### Setting the mean nearest-neighbour distance of GaAl3N4 (P-43m) through the choice of pressure

Target: a mean nearest-neighbour distance of 1.8880 Å for GaAl3N4 (P-43m), give or take 0.0020 Å. The setting to find is the pressure. Calculations are done with CHGNet 0.3.0 in the chgnet package. The available settings are 0, 4, 8, 12 and 16 GPa. There are no runs at any other setting.

We start at 0 GPa. That gives 1.9141 Å.

We know that pressure usually brings the atoms closer together. With the current value too high, that points to 8 GPa, and the run there gives 1.8892 Å.

That is within the tolerance, so the search stops here.